**Locating the share of Sn replaced by Si at which MgSnN2 (P3m1) attains a given mean nearest-neighbour distance**

Calculations with PBE+D3 in SIESTA are used to locate the share of Sn replaced by Si at which the mean nearest-neighbour distance of MgSnN2 (P3m1) reaches 1.8019 Å to within 0.0100 Å. Runs are limited to 0, 33.3, 66.7 and 100 %, and no intermediate settings are available.

The first run, at 66.7 %, gives 1.8571 Å. As the result is too high and the direction of change is not yet known, a second calculation follows at 100 %. It yields 1.7954 Å. The target value is thus reached within the tolerance, and the search ends at this point.